Screening crystals of two elements for a wanted density

The aim is to find which of 13 crystals of two elements has a density of 2.1 g/cm³, within 0.2 g/cm³. The density is calculated for one candidate at a time with PBE+D3(BJ) in VASP.

Below, the table lists the mean atomic mass of each candidate, which is already known.

\begin{tabular}{lr}
\hline
candidate & mean atomic mass (u) \\
\hline
CoH (rock salt) & 30.0 \\
MgS (wurtzite) & 28.2 \\
PbF2 (fluorite) & 81.7 \\
PbSe (rock salt) & 143.1 \\
FeSi (P2\_13) & 42.0 \\
ZrB2 (P6/mmm) & 37.6 \\
YSi (Cmcm) & 58.5 \\
BiSb (C2) & 165.4 \\
Ta2C (CdI2 type) & 124.6 \\
CaSe (rock salt) & 59.5 \\
BePd (CsCl type) & 57.7 \\
RuP (Pnma) & 66.0 \\
SnTe3 (Fm-3m) & 125.4 \\
\hline
\end{tabular}

Among crystals of two elements, a higher mean atomic mass has mostly come with a higher density in earlier results. The search used this to decide which candidate to try.

CaSe is calculated first, with a result of 3.9 g/cm³. Too high, so a crystal with a lower mean atomic mass is tried: CoH, at 30.0 u, which gives 8.1 g/cm³. Against the rule of thumb, CoH gives a result further from the target. The mean atomic mass alone therefore does not decide the outcome, and the search goes on. Since the value is too high, the next candidate is MgS, with a lower mean atomic mass of 28.2 u. Its result is 2.1 g/cm³. The result matches the target of 2.1 g/cm³ within the tolerance, so this crystal is the one sought.